This page records a search among 10 crystals of space group P-43m for an entropy at 298 K of 23.7 J/(K·mol of atoms), within 0.8 J/(K·mol of atoms). Each candidate is calculated in turn with PET-OMAD-S in UPET 0.3.1.

The table below gives the known mean atomic mass of every candidate.

| candidate | mean atomic mass (u) |
|---|---|
| Mg3ZnS4 | 33.3 |
| Mg3ZnTe4 | 81.1 |
| Mg3ZnSe4 | 56.8 |
| Zn4Te3O | 82.5 |
| SiGe3C4 | 36.8 |
| Cd4Te3Se | 113.9 |
| Li4Al4SiGe3 | 31.8 |
| Zr3TiNi4Sn4 | 85.9 |
| Cu4IBr3 | 77.6 |
| Sc4Ni3PdSb4 | 79.1 |

Earlier results for crystals of space group P-43m show that those with a higher mean atomic mass mostly have a higher entropy at 298 K. This was used to guide the choice of candidates. The first candidate is Mg3ZnSe4, for which 34.8 J/(K·mol of atoms) is obtained. With the result above the target, Li4Al4SiGe3 is calculated next, as its mean atomic mass of 31.8 u is lower. This yields 24.1 J/(K·mol of atoms). This crystal is therefore the one that was sought, and the search ends after two runs.